A search over the share of Te replaced by S for a wanted density of CdCu2SnTe4 (I-42m)

The question here is which share of Te replaced by S gives CdCu2SnTe4 (I-42m) a density of 6.10 g/cm³, to within 0.03 g/cm³. Calculations with PBEsol, run in the unnamed code, are used to answer it. Within this protocol, a run can be made at each of 0, 12.5, 50, 75 and 100 %, and at no setting outside this list.

The first run, at 50 %, gives 5.67 g/cm³. The result falls short of the target. With only one run the direction is unclear, so 75 % is tried as a second point and gives 5.33 g/cm³.

The last two runs, joined by a straight line, point to roughly 18 %. The closest setting that can be used is 12.5 %, and it yields 6.04 g/cm³. The last step was not yet far enough. The next setting, 0 %, lies beyond it and gives 6.12 g/cm³. This value satisfies the tolerance, so the protocol stops at this point.